Work function across a set of films with (0001) faces

This section looks for a work function of 3.13 eV, to within 0.05 eV, among 13 films with (0001) faces. The work function of each candidate is computed separately with PBE in Quantum ESPRESSO. For each candidate, the mean nearest-neighbour distance from earlier calculations is given in the table.

```
candidate	crystal structure	film	mean nearest-neighbour distance (Å)
Zr2Ti9Sn(0001)	–	7 Å, Zr at the surface	2.8656
GeSnCl(0001)	–	7 Å, H-capped, Cl at the surface	2.3996
Ag(0001)	P6_3/mmc	7.3 Å	2.9200
Tl(0001)	hcp	8.3 Å	3.4814
HfSn2(0001)	P6_222	10.3 Å	2.9545
TiNi3(0001)	P6_3/mmc	14.6 Å	2.4883
FeCo2(0001)	P-3m1	6.2 Å	2.4889
Co(0001)	hcp	17.8 Å	2.4561
Fe3CoPt(0001)	–	8 Å, Pt at the surface	2.4450
La(0001)	P6_3/mmc	15.2 Å	3.6507
TaNbC2(0001)	–	9 Å, Ta at the surface	2.0996
Tc(0001)	hcp	17.6 Å	2.6217
GaCu3(0001)	P6_3/mmc	6.4 Å	2.6140
```

Among films with (0001) faces, a larger mean nearest-neighbour distance has mostly gone with a smaller work function in earlier results, and the search uses this as a guide. The first candidate is Zr2Ti9Sn(0001), with a work function of 4.07 eV. The result exceeds the target. The next candidate therefore has a larger mean nearest-neighbour distance: Tl(0001) (3.4814 Å), which gives 3.61 eV. This lies above the target. With its larger mean nearest-neighbour distance of 3.6507 Å, La(0001) is calculated next and gives 3.13 eV. This crystal satisfies the tolerance and is the one looked for, and the search concludes after three runs.